## Identifying, among carbon-doped crystals that contain nitrogen, a crystal with a specified maximum gap near the Fermi level

Among 11 carbon-doped crystals that contain nitrogen, a crystal is sought with a maximum gap near the Fermi level of 0.886 eV, within a tolerance of 0.080 eV. The maximum gap near the Fermi level of each candidate is calculated in turn with PBEsol, using VASP 6.6.1.

The candidates, together with their distances to the site's neighbours from earlier calculations, are listed below.

| candidate | crystal structure | defect | mean distance to neighbours (Å) |
|---|---|---|---|
| BeSiN2 | I-42d | C-doped, cell of 32 atoms | 1.8227 |
| GaAl3N4 | P3m1 | C-doped, +3% biaxial strain in the (0001) plane, cell of 32 atoms | 1.9784 |
| YSc2InN4 | I4/mmm | C-doped, cell of 32 atoms | 2.3305 |
| Al2Ga3InN6 | P3m1 | C-doped, cell of 36 atoms | 2.0052 |
| Al5GaN6 | P3m1 | C-doped, cell of 48 atoms | 1.9480 |
| Al2InN3 | P6_3mc | C-doped, cell of 36 atoms | 2.0587 |
| Sc2Al3InN6 | P31m | C-doped, cell of 36 atoms | 2.0848 |
| ScIn3N4 | P3m1 | C-doped, cell of 32 atoms | 2.1745 |
| SrSi6N8 | Imm2 | C-doped, cell of 30 atoms | 1.8105 |
| Sc3Ga2N5 | C2/m | C-doped, cell of 30 atoms | 2.1966 |
| GaN | zinc blende | C-doped, cell of 32 atoms | 1.9500 |

Earlier results for carbon-doped crystals that contain nitrogen show that those with a larger distance to the site's neighbours mostly have a smaller maximum gap near the Fermi level, and this guides the choice of candidates.

For C-doped YSc2InN4, the first candidate, the calculation yields 0.262 eV.

Since the value falls short of the target, the next candidate should have a smaller distance to the site's neighbours. The choice falls on C-doped Sc3Ga2N5 (2.1966 Å), which gives 0.566 eV.

On a linear estimate, the target should be met at a distance to the site's neighbours near 2.0557 Å. C-doped Al2InN3, with a distance to the site's neighbours of 2.0587 Å, is the nearest of the remaining crystals and gives 0.878 eV.

With this value, the crystal meets the target of 0.886 eV and the search is complete after three runs.